The aim is to find, among 13 crystals that contain platinum, a crystal whose elastic constant C44 is 32 GPa to within 3 GPa. Each candidate is calculated in turn with PET-OMat-S+D3(BJ) using UPET 0.3.1.

For each candidate, the formation energy is known from previous calculations and is shown below.

\begin{tabular}{lr}
\hline
candidate & formation energy (eV/atom) \\
\hline
Hf2InPt2Sb (I-42d) & -0.8804 \\
Ti2GaPt2Sb (I-42d) & -0.8090 \\
Zr2Pt2SiGe (R3m) & -1.0083 \\
CsPt2Te3 (R-3m) & -0.5384 \\
HfPtGe (half-Heusler) & -0.9545 \\
TiPtSi (half-Heusler) & -0.9401 \\
Pt3SnS8 (P-3m1) & -0.5039 \\
ZrPtGe (half-Heusler) & -0.9956 \\
Pt2SnS6 (P-3m1) & -0.4969 \\
ZrPtSi (half-Heusler) & -1.0190 \\
PtSn2SeS5 (P3m1) & -0.4783 \\
PtSn2S6 (P-3m1) & -0.5164 \\
TiPtGe (half-Heusler) & -0.8549 \\
\hline
\end{tabular}

Among crystals that contain platinum, earlier results indicate that a higher formation energy usually goes with a lower elastic constant C44. That trend is used to guide the search.

First up is Ti2GaPt2Sb, with a result of 70 GPa. That is too high, so the next candidate should have a formation energy that is higher: Pt3SnS8, with -0.5039 eV/atom. It gives 31 GPa. So Pt3SnS8 is the answer, giving 31 GPa, and the search needed two runs.